Volume per atom of Bi4Te4SeS (C2/m) as a function of pressure

We search for the pressure that brings the volume per atom of Bi4Te4SeS (C2/m) to 28.0 Å³. The tolerance is 0.2 Å³. All runs use PBE+D3(BJ) in VASP. The runs are limited to 0, 2, 4, 6 and 8 GPa.

We start at 0 GPa. The result is 31.2 Å³. So far the result is too high. Since pressure lowers the volume per atom, the next run uses 2 GPa. The result is 29.8 Å³.

By a linear estimate, the target lies at about 4.6 GPa. The next run is at 4 GPa, the nearest available setting. It yields 28.8 Å³. A straight line through the last two runs reaches the target at about 5.6 GPa. The nearest available setting is 6 GPa. It gives 28.0 Å³. This result meets the target. The search stops after four runs.